Candidate search for a given density among crystals that contain rhodium

The question is which of 11 crystals that contain rhodium reaches a density of 5.6 g/cm³ within 0.3 g/cm³. Calculations with SevenNet-0 in SevenNet 0.13.0 address one candidate at a time.

The mean atomic mass of each candidate is already known:

| candidate | structure | mean atomic mass (u) |
|---|---|---|
| LiSc2Rh | Heusler | 50 |
| NiRhMo6 | Pm-3 | 92 |
| RhRu | P4/nmm | 102 |
| Al3NiPtRh | P3m1 | 73 |
| AlCoRh | Pmmm | 63 |
| TiRh | P4/mmm | 75 |
| RhRu2 | C2/m | 102 |
| Sr4RhSbO8 | C2/m | 50 |
| RhRu | CsCl type | 102 |
| Rh3W | P6_3/mmc | 123 |
| MnRh | CsCl type | 79 |

The choice relies on earlier results for crystals that contain rhodium: where the mean atomic mass is higher, the density is mostly higher. First candidate: MnRh. Its density is 9.3 g/cm³. Too high. Next is Sr4RhSbO8, with the lower mean atomic mass of 50 u, giving 5.6 g/cm³. This is the crystal that was sought. The search ends.